### The band gap of WMoS4 (single layer) as a function of strain along the line at right angles to a shortest lattice vector under uniaxial stress

For WMoS4 (single layer), the strain along the line at right angles to a shortest lattice vector under uniaxial stress is sought at which the band gap comes to 1.490 eV, with a tolerance of 0.010 eV. Each run uses MS2 as implemented in GPAW. Structural relaxation preceded the calculations and was carried out with r2SCAN. The available runs are restricted to the settings -2, -1, 0, +1 and +2 %.

The search starts at -1 %, where the result is 1.748 eV.
As the value is too high and its dependence on the setting is not yet known, the next run is placed at 0 %. It gives 1.666 eV.
A linear estimate from the last two runs places the target near +2.1 %. The closest setting available, +2 %, yields 1.487 eV.
The run at +2 % gives 1.487 eV and thus meets the target of 1.490 eV, after three runs.